Mean nearest-neighbour distance of AlRu (CsCl type) as a function of biaxial strain in the (001) plane

For AlRu (CsCl type), the biaxial strain in the (001) plane is sought at which the mean nearest-neighbour distance equals 2.555 Å within 0.003 Å. All runs use PBEsol in VASP 6.6.1. Runs exist for -3, -1.5, 0, +1.5 and +3 % only.

The search begins at 0 %, with a result of 2.577 Å. The value so far is too high. Since stretching a crystal usually moves its atoms apart, the next setting is -3 %, on the side this points to. It gives 2.554 Å. At -3 %, with 2.554 Å, the target of 2.555 Å is met. The search took two runs. By interpolation, the setting for exactly 2.555 Å is about -2.87 %.